For In3AsP2 (Cm), which share of In replaced by Al brings the estimated Vickers hardness to 5.37 GPa, within 0.10 GPa? We calculate it with PET-MAD-S 1.6+D3(BJ), using UPET. Any run has to use one of 0, 33.3, 50, 83.3 and 100 %. Settings in between are not available.

Starting from 83.3 %, we obtain 6.30 GPa.

This is above the target, and one run is not enough to know which way to move. At 50 % the result is 5.40 GPa.

That is within the tolerance, so the search stops here.